Exercise: at which biaxial strain in the (001) plane does the mean nearest-neighbour distance of RuSi (CsCl type) reach 2.5290 Å, within 0.0020 Å? We answer this with PET-OMat-S calculations in UPET. Consider only -1.6, -0.8, 0, +0.8 and +1.6 %, since runs at any other setting are not possible here.

A first calculation at −0.8 % gives 2.5326 Å.

The value so far is too high. Since stretching a crystal usually moves its atoms apart, the next setting is −1.6 %. It gives 2.5232 Å.

The search ends without a setting that meets the target 2.5290 Å. The results for the neighbouring settings −1.6 % and −0.8 % bracket it, yet both lie outside the tolerance. Setting −0.8 % comes closest, with 2.5326 Å. By linear interpolation, the target would be reached at about −1.11 %.